**Maximum atomic spin moment of Ti3VO8 (C222) as a function of share of Ti replaced by Hf**

The target is a maximum atomic spin moment of 0.968 μB ± 0.007 μB for Ti3VO8 (C222). The required share of Ti replaced by Hf is found from PBEsol runs in VASP. The accessible settings are restricted to 0, 33.3, 66.7 and 100 %.

The run at 33.3 % returns 0.884 μB. The result lies below the target. To find the direction, we calculate at 100 % and obtain 0.973 μB. The result lies within tolerance, so the search stops after two runs.